Which of 12 crystals that contain magnesium has a minimum direct gap of 6.01 eV, within 0.20 eV? The minimum direct gap is calculated with RPBE in GPAW 26.7.0, one candidate at a time. Relaxation of the structures had been done earlier, with PBEsol.

The table gives the known mean atomic mass of every candidate.

```
candidate           mean atomic mass (u)
MgTa2O6 (Cmmm)                     53.58
MgSnO3 (R3c)                       38.20
Mg5ZnBiAsP2 (Amm2)                 53.28
Mg2TiSiO6 (R3)                     22.06
MgZn4O5 (I-4)                      36.58
Mg3B2O6 (Pnnm)                     17.32
MgSnPbBr6 (P312)                   92.18
MgS (zinc blende)                  28.18
MgZnTe2 (P-4m2)                    86.22
MgZnSe2 (R3m)                      61.91
BaMg2F6 (P-3m1)                    33.33
MgZnO2 (Pmm2)                      30.42
```

The mean atomic mass serves as a guide here, since earlier results for crystals that contain magnesium show that a higher mean atomic mass mostly comes with a smaller minimum direct gap. The first candidate is Mg5ZnBiAsP2, with a minimum direct gap of 0.58 eV. The value falls short of the target, so the next candidate has a lower mean atomic mass. Mg3B2O6, at 17.32 u, gives 5.95 eV. This crystal is the one sought, and the search ends here.